**Screening crystals that contain hydrogen for a target band gap**

Which of these 12 crystals that contain hydrogen has a band gap of 3.39 eV, within 0.10 eV? The band gap is calculated with SCAN in GPAW 26.7.0, one candidate at a time. Before these calculations, all structures had been relaxed with PBEsol.

For every candidate, the mean atomic mass is known in advance. Here it is:

| candidate | mean atomic mass (u) |
|---|---|
| SrInH3 (cubic perovskite) | 41.1 |
| CsRbMnH6 (F-43m) | 31.0 |
| SrAuH3 (cubic perovskite) | 57.5 |
| KSrH3 (cubic perovskite) | 25.9 |
| SrGaSiH (P3m1) | 46.6 |
| NiH (P4_2/mmc) | 29.9 |
| MgH2 (rutile) | 8.8 |
| MoH (P4_2/mmc) | 48.5 |
| AlH3 (Pnnm) | 7.5 |
| NaAgH2F4 (C2/m) | 26.1 |
| CsNaMnH6 (F-43m) | 24.1 |
| Sr2HN (R-3m) | 47.6 |

For crystals that contain hydrogen, earlier results point to a simple pattern: the mean atomic mass and the band gap tend to move in opposite directions. A higher mean atomic mass mostly means a smaller band gap, and the choice follows from that.

First up is MgH2, with a result of 4.32 eV. That is above the target. Next comes CsNaMnH6, with a higher mean atomic mass of 24.1 u, and it gives 3.36 eV. That matches 3.39 eV within the tolerance, so this crystal is the one sought, found after two runs.